Searching among crystals of three elements for a target density

To find the crystal among 9 crystals of three elements whose density is 3.8 g/cm³, within 0.4 g/cm³, the candidates were calculated one by one with VASP 6.6.1 at the mBEEF level.

The mean atomic mass of every candidate is already known and is listed in the table below.

```
candidate                  mean atomic mass (u)
BaSr2O3 (Cmcm)                            60.09
CdWS4 (I4_1/a)                            70.75
W3PN2 (P-62c)                            101.75
Mg2Cd3S5 (I-4m2)                          54.61
GdGaO3 (cubic perovskite)                 54.99
Nb6AlGa (Pm-3)                            81.77
KInSe2 (R-3m)                             77.97
TaNbW2 (Heusler)                         160.38
NbWMo2 (P4/mmm)                          117.16
```

The choice of candidates was guided by earlier results for crystals of three elements, which show that those with a higher mean atomic mass mostly have a higher density as well.

1. The search begins with Nb6AlGa, for which the calculation gives 8.0 g/cm³.
2. Since the result is too high, I chose a crystal with a lower mean atomic mass next, namely Mg2Cd3S5 (54.61 u), and it gives 3.7 g/cm³.

Since this result lies within the tolerance, this crystal is the one being looked for, and the search was complete after two runs.